## Target formation energy: a search across crystals of space group P4/nmm that contain arsenic

The aim of this search is a formation energy of −0.584 eV/atom within 0.030 eV/atom among 11 crystals of space group P4/nmm that contain arsenic. The formation energy of each candidate was calculated individually with PET-OMat-S in UPET. From earlier calculations, I have the following values of mean nearest-neighbour distance for the candidates.

| candidate | mean nearest-neighbour distance (Å) |
|---|---|
| KMgAs | 2.99 |
| CuAuAs | 2.51 |
| SrZn2As2 | 2.73 |
| SrCoAgAs2 | 2.62 |
| NaMgAs | 2.80 |
| NbSiAs | 2.63 |
| LiMgAs | 2.63 |
| Co2As | 2.29 |
| MnCuAs | 2.48 |
| MnFeAs | 2.44 |
| LiCoAs | 2.46 |

Among crystals of space group P4/nmm that contain arsenic, a larger mean nearest-neighbour distance has mostly gone with a lower formation energy in earlier results, and I chose candidates accordingly.

Starting with SrCoAgAs2, I obtain −0.549 eV/atom. The value is above the target. Moving to a larger mean nearest-neighbour distance, I calculated NbSiAs, whose mean nearest-neighbour distance is 2.63 Å, and found −0.592 eV/atom. The calculation for NbSiAs gives −0.592 eV/atom, which meets the target of −0.584 eV/atom.